# Screening crystals of space group C2/m by maximum zone-centre phonon frequency without LO shift

Target: a maximum zone-centre phonon frequency without LO shift of 617.8 cm⁻¹, within 20.0 cm⁻¹. Candidates: 10 crystals of space group C2/m. Method: PET-OMat-S in UPET, one calculation per candidate. Earlier calculations already give the volume per atom of each candidate:

```
candidate   volume per atom (Å³)
TaW2Si6                   14.026
Ta5Ag3                    18.064
Li3Al2NiO6                 8.390
Hf5NbN6                   11.579
FeCo2Pt3                  13.658
TiTaAl6                   15.915
W3Si4Ge2                  14.253
ZrTi2Mo2N5                10.393
WMo5N6                    10.066
Ga2Pd3Sb2                 20.288
```

The choice is guided by a trend seen earlier for crystals of space group C2/m: those with a larger volume per atom tend to have a lower maximum zone-centre phonon frequency without LO shift.

Candidate one is Ga2Pd3Sb2, and it gives 205.4 cm⁻¹.

That is too low, so a crystal with a smaller volume per atom is next: Hf5NbN6, whose volume per atom is 11.579 Å³. It gives 545.2 cm⁻¹.

Joining the last two results with a straight line suggests a volume per atom near 9.718 Å³. Among those left, WMo5N6 is nearest with 10.066 Å³. It comes out at 597.7 cm⁻¹.

Too low, so the next pick has a smaller volume per atom. That is Li3Al2NiO6, at 8.390 Å³, and it comes out at 622.0 cm⁻¹.

That matches 617.8 cm⁻¹ closely enough, so this crystal is the one.